Calculations with PBE in GPAW were used to establish the pressure at which Cs2Se (P6_3/mmc) attained a lattice parameter a of 6.021 Å, with a tolerance of 0.008 Å. The grid of settings comprised 0, 0.5, 1 and 2 GPa only.

The search began at 0 GPa, where the value was 6.067 Å. The result was too high. It is known that pressure usually shortens the lattice parameters. The search therefore moved to 1 GPa, and this run gave 5.981 Å.

A straight line through the last two runs reached the target at about 0.53 GPa. The nearest available setting was 0.5 GPa, which gave 6.022 Å. The value was within the tolerance, and the search was complete after three runs.